# TiPt (CsCl type): adjusting pressure to reach a target Fermi velocity

This search concerns TiPt (CsCl type): which pressure gives a Fermi velocity of 3.521 ×10⁵ m/s, within 0.008 ×10⁵ m/s? Each run is a PW91+SOC calculation in VASP. The settings available for the runs are 0, 3, 6 and 9 GPa, and no others.

The first run, at 6 GPa, gives 3.624 ×10⁵ m/s.

Since the value is too high and one run cannot tell the direction, we also run at 0 GPa. The result is 3.517 ×10⁵ m/s.

The value lies within the tolerance of the target, so no further runs are needed.

If exactly 3.521 ×10⁵ m/s were needed, interpolation between the runs points to about 0.22 GPa.